Which crystal has a maximum zone-centre phonon frequency without LO shift of 798.7 cm⁻¹, within 20.0 cm⁻¹? There are 15 crystals of two elements to choose from. We calculate the maximum zone-centre phonon frequency without LO shift for one at a time, with RPBE in GPAW. We already know the volume per atom of every candidate from earlier calculations. The values are as follows.

| candidate | volume per atom (Å³) |
|---|---|
| ScN (rock salt) | 11.684 |
| TaGe (zinc blende) | 25.711 |
| GaN (wurtzite) | 12.409 |
| InN (wurtzite) | 16.386 |
| SiC (P6_3mc) | 10.706 |
| BeS (zinc blende) | 14.957 |
| NbC (rock salt) | 11.371 |
| GaNi (CsCl type) | 12.771 |
| Al3Co (P4/mmm) | 14.537 |
| SiC (wurtzite) | 10.727 |
| Pd3Sn (Cu3Au type) | 16.899 |
| GaSb (zinc blende) | 30.920 |
| GaCo (CsCl type) | 12.368 |
| BeO (zinc blende) | 7.287 |
| InN (rock salt) | 13.253 |

Earlier results for crystals of two elements show that those with a larger volume per atom mostly have a lower maximum zone-centre phonon frequency without LO shift. We use this to choose the next candidate.

1. We start with InN (wurtzite). The result is 529.5 cm⁻¹.
2. The value is below the target. The next candidate should have a smaller volume per atom. We take SiC (P6_3mc), whose volume per atom is 10.706 Å³. The result is 885.2 cm⁻¹.
3. A straight line through the last two results puts the target at a volume per atom of about 12.087 Å³. Of the crystals left, GaCo comes nearest, with 12.368 Å³. It gives 221.2 cm⁻¹.
4. Draw a straight line through the last two points. It meets the target near a volume per atom of 10.923 Å³. The closest remaining candidate is SiC (wurtzite) (10.727 Å³). The result is 802.6 cm⁻¹.

The search ends here, since this crystal is the one we looked for.